Looking for the share of Sb replaced by Nb that puts the formation energy of Sb2O5 (Cmcm) at -1.23 eV/atom to within 0.05 eV/atom, using SevenNet-0 calculations in SevenNet 0.13.0. The available settings are limited to 0, 25, 50 and 75 %, and the answer must be sought among these.

The first run, at 75 %, gives -2.19 eV/atom. Since the first run already used an extreme setting and its value was too low, the search can only move one way. 25 % is next and gives -1.56 eV/atom. Good direction, too small a step. Going further to 0 % gives -1.26 eV/atom. Close enough to -1.23 eV/atom, so we're done.